A crystal with a chosen ionisation energy among films with (100) faces

For 9 films with (100) faces I look for an ionisation energy of 10.41 eV, allowing 0.20 eV. The ionisation energy is calculated in GPAW with PBE0@PBE, one candidate after another. The structures used here had been relaxed beforehand with PBEsol, not with the method of the calculations themselves.

Earlier calculations give the following values of band gap for the candidates.

| candidate | crystal structure | film | band gap (eV) |
|---|---|---|---|
| Li3Al2GaO6(100) | C2/m | 4.3 Å | 4.665 |
| LiGaS2(100) | Pna2_1 | 16.4 Å | 4.371 |
| Cs3I2Br(100) | Cmmm | 12.6 Å | 5.045 |
| Al4N3F3(100) | C2 | 16.2 Å | 3.717 |
| SiGeN2O(100) | P2_1 | 19.2 Å | 5.228 |
| GeSnO4(100) | P-42_1m | 9.2 Å | 4.048 |
| Y3P3Se2O10(100) | – | 10 Å, Se at the surface | 3.726 |
| BaHfTe3(100) | Pnma | 8.0 Å | 2.359 |
| SiGeO4(100) | P-42_1m | 4.3 Å | 5.795 |

Among films with (100) faces, a larger band gap has mostly gone with a higher ionisation energy in earlier results. I let this guide which candidate to try.

I start with LiGaS2(100) and obtain 7.21 eV.

Since the result lies below the target, I choose a candidate with a larger band gap. It is SiGeO4(100) (5.795 eV), and the result is 10.42 eV.

This is the crystal I was looking for.